# Dependence of the minimum direct gap of GeTe (single layer) on the biaxial strain in its plane

Calculations with PBE+SOC, performed in VASP 6.6.1, are used to find the biaxial strain in its plane at which GeTe (single layer) has a minimum direct gap of 0.822 eV, allowing a deviation of 0.010 eV. Structural relaxation was done separately, with PBEsol, before the properties were calculated. Calculations are available only at the settings -1, -0.5, 0, +0.5 and +1 %.

The initial run is made at 0 % and gives 0.704 eV. A second point is needed, as the value is too low but one run cannot show which way to go. At −0.5 %, the result is 0.641 eV. A straight line fitted to the previous two runs crosses the target at about +0.94 %. The next calculation uses the closest available setting, +1 %, and yields 0.827 eV. Since this value is within the tolerance of the target value, no further runs are needed.